## Pressure and the lattice parameter c of Si2Ge (Imm2)

r2SCAN calculations in VASP 6.6.1 locate the pressure that gives Si2Ge (Imm2) a lattice parameter c of 5.494 Å, within 0.002 Å. The setup permits calculations at 0, 0.5, 1 and 2 GPa and at no other settings.

The first run, at 0 GPa, gives 5.503 Å. The current result is too high, and pressure usually shortens the lattice parameters. The search therefore tries 1 GPa next and obtains 5.483 Å.

A linear estimate from the last two results points to roughly 0.45 GPa, so the next run goes to 0.5 GPa, the closest available setting, and returns 5.493 Å. This lies within the tolerance around the target of 5.494 Å, so the search stops after three runs.

The table below gives the full sequence of runs, in the order in which we made them.

```
pressure (GPa)  c (Å)
0               5.503
1               5.483
0.5             5.493
```